The question was at which biaxial strain in the (001) plane the density of SiGeO4 (P2_1/c) would reach 4.97 g/cm³, within 0.01 g/cm³. Calculations with PET-OMat-S in UPET were used to answer it. Calculations could be performed at 0, +0.75, +1.5 and +2.25 %, and at these settings alone.

Starting at +0.75 %, the calculation gave 5.08 g/cm³.

So far the result had been too high. It is known that stretching a crystal usually lowers its density. The search therefore moved to +2.25 %, and this gave 4.97 g/cm³. This lay within the tolerance of the target, and the search ended there after two runs.